# Finding the pressure that gives AlIr (CsCl type) the wanted Fermi velocity

The question here is at which pressure the Fermi velocity of AlIr (CsCl type) reaches 4.06 ×10⁵ m/s, within 0.01 ×10⁵ m/s. I answer it with calculations using PBEsol in VASP. The setup allows runs at 0, 2, 6 and 8 GPa, with no settings in between or beyond these.

I start at 0 GPa, which gives 3.93 ×10⁵ m/s. The value from the first run, taken at an end of the range, was too low. The settings left to try all lie on the same side of it. Of these, 6 GPa is next, with a result of 4.06 ×10⁵ m/s. That is close enough to the target of 4.06 ×10⁵ m/s, and the search stops after two runs.